At what strain along [11-20] under uniaxial stress does the volume per atom of LaMgTl (P-62m) reach 27.846 Å³, within 0.020 Å³? Calculations with PBEsol in VASP 6.6.1 answer the question. Runs were possible at a fixed set of values, namely -1.6, -0.8, 0, +0.8 and +1.6 %.

At 0 %, the first calculation yields 27.643 Å³. The value stands too low at this point. Because stretching a crystal usually gives it more volume, the right move is clear. The search goes to +0.8 %. There it finds 27.749 Å³.

By a linear estimate, the target lies near +1.53 %. The next run uses the closest setting, +1.6 %. It returns 27.857 Å³. The value falls within the tolerance. With three runs, the search is complete.